Locating the biaxial strain in the (0001) plane at which Cd7SeS6 (R3m) attains a required volume per atom

This section describes a search for the biaxial strain in the (0001) plane at which the calculated volume per atom of Cd7SeS6 (R3m) equals 24.86 Å³ within 0.03 Å³. All runs used Stillinger-Weber as implemented in LAMMPS. Runs are available at -1.5, -1, -0.5 and 0 % and at no other settings.

The initial setting of 0 % results in 25.23 Å³. The value obtained so far is too high. Since stretching a crystal usually gives it more volume, the next run was made at -0.5 %, which gives 25.04 Å³. The last two values, joined by a straight line, point to about -0.97 %. Since -1 % is the closest available setting, it was used next and gives 24.85 Å³. This meets the target within the tolerance, and the search is therefore complete.